For Si2Sn3C3 (Amm2), the pressure is varied until the lattice parameter b reaches 6.133 Å within 0.006 Å. All runs use PBE in VASP. The set of permitted settings is limited to 0, 3, 6 and 9 GPa.

At 0 GPa, the first run yields 6.213 Å. It is known that pressure usually shortens the lattice parameters. As the value so far is too high, 3 GPa is the appropriate next setting. It yields 6.171 Å. Drawing a straight line through the last two results puts the target near 5.7 GPa. The next run uses 6 GPa and gives 6.130 Å. This is within the tolerance of the target, and the search ends after three runs.

Each run mentioned so far is listed below, ordered by the time it was made.

| pressure (GPa) | b (Å) |
|---|---|
| 0 | 6.213 |
| 3 | 6.171 |
| 6 | 6.130 |